Locating a crystal with a set density among crystals of three elements

Calculations with LDA in SIESTA are made for one candidate at a time to find which of 11 crystals of three elements has a density of 7.20 g/cm³ to within 0.20 g/cm³.

Candidates and their known mean atomic masses:

| candidate | mean atomic mass (u) |
|---|---|
| WSeS (R3m) | 98.3 |
| AlIn3As4 (Pmm2) | 83.9 |
| ZrSeS (P2_1/m) | 67.4 |
| TaAl2Cu (P4/mmm) | 74.6 |
| MgSnO3 (I4/mcm) | 38.2 |
| Ni3Cu3Sn2 (P-6m2) | 75.5 |
| Zn3SnO4 (P3m1) | 47.4 |
| Ga3AsP2 (I-4m2) | 57.7 |
| MgZn3O4 (Pm) | 35.6 |
| LiBeP (P4/nmm) | 15.6 |
| Al2InP3 (P3m1) | 43.6 |

Guiding rule, from earlier results for crystals of three elements: the mean atomic mass and the density mostly rise together, so a higher mean atomic mass points to a higher density.

The first candidate is Ni3Cu3Sn2. Its density comes out as 9.91 g/cm³. The result is too high. Al2InP3, with a lower mean atomic mass (43.6 u), follows and gives 3.32 g/cm³. A straight line through the last two results puts the target at a mean atomic mass of about 62.4 u. Of the remaining candidates, Ga3AsP2 (57.7 u) is nearest. It gives 4.61 g/cm³. Too low. Moving to a higher mean atomic mass, TaAl2Cu (74.6 u) is calculated and yields 8.79 g/cm³. By a linear estimate the target corresponds to a mean atomic mass of about 68.2 u. The nearest remaining candidate, ZrSeS (67.4 u), gives 5.02 g/cm³. Search closed without a match. From the results so far and the rule guiding the search, the wanted crystal should have a mean atomic mass between 67.4 u and 74.6 u, yet none of the untried candidates falls in that range. The closest result was that of TaAl2Cu, at 8.79 g/cm³.